A search of crystals that contain germanium for a chosen formation energy

The question is which of 12 crystals that contain germanium has a formation energy of -1.2612 eV/atom, within 0.0500 eV/atom. The formation energy is calculated with r2SCAN+rVV10 in the unnamed code, one candidate at a time.

For each candidate the volume per atom is already known from earlier calculations, and these values are collected in the following table.

```json
[
  {"candidate": "NiRuGe", "structure": "P4/nmm", "volume per atom (Å³)": 13.0},
  {"candidate": "SrIrGe3", "structure": "I4mm", "volume per atom (Å³)": 20.0},
  {"candidate": "Si2Ge", "structure": "P3m1", "volume per atom (Å³)": 20.8},
  {"candidate": "Si2GeSn", "structure": "P31m", "volume per atom (Å³)": 23.9},
  {"candidate": "Ga2Ge2Te5", "structure": "P-3m1", "volume per atom (Å³)": 26.8},
  {"candidate": "VSiGe", "structure": "F222", "volume per atom (Å³)": 13.4},
  {"candidate": "Ge2SeS", "structure": "Pmn2_1", "volume per atom (Å³)": 22.5},
  {"candidate": "NiIrGe", "structure": "P4/nmm", "volume per atom (Å³)": 13.0},
  {"candidate": "GeSn4C3", "structure": "R3m", "volume per atom (Å³)": 18.6},
  {"candidate": "BaGe2PbO6", "structure": "P4/mmm", "volume per atom (Å³)": 11.6},
  {"candidate": "GeSO", "structure": "P4/nmm", "volume per atom (Å³)": 13.8},
  {"candidate": "HfGe5N4O6", "structure": "Cm", "volume per atom (Å³)": 11.1}
]
```

For crystals that contain germanium, earlier calculations indicate that where the volume per atom is larger, the formation energy is mostly higher as well. This trend steers the search.

The search opens with Ge2SeS, for which the result is -0.2675 eV/atom. Since the result lies above the target, the next candidate should have a smaller volume per atom. The crystal GeSO, with 13.8 Å³, gives -0.4199 eV/atom. The value is too high, which points to a smaller volume per atom. The next choice, HfGe5N4O6 at 11.1 Å³, yields -1.2364 eV/atom. This meets the target of -1.2612 eV/atom within the tolerance, so this crystal is the match, after three runs.